For MoS2 (P6_3/mmc), the aim is a minimum direct gap of 2.526 eV, within 0.030 eV, and the biaxial strain in the (0001) plane needed for it is sought through calculations with non-SCC DFTB+LJ in DFTB+ 25.1. Before these calculations, the structures were relaxed with another method, PBE+D3(BJ). Runs could be performed at -2, -1, 0, +1 and +2 % and at no other settings.

To begin with, a run at 0 % gives 2.183 eV.
With the result too low and no direction yet known, a second run is made at +1 %, giving 2.040 eV.
By a linear estimate from the last two runs, the target lies at about -2.4 %. At -2 %, the nearest setting available, the value is 2.508 eV.
At -2 %, with 2.508 eV, the target of 2.526 eV is met.

All of the runs just described appear in the table below, arranged in the order they were performed.

```
strain (%)  minimum direct gap (eV)
0                             2.183
1                             2.040
-2                            2.508
```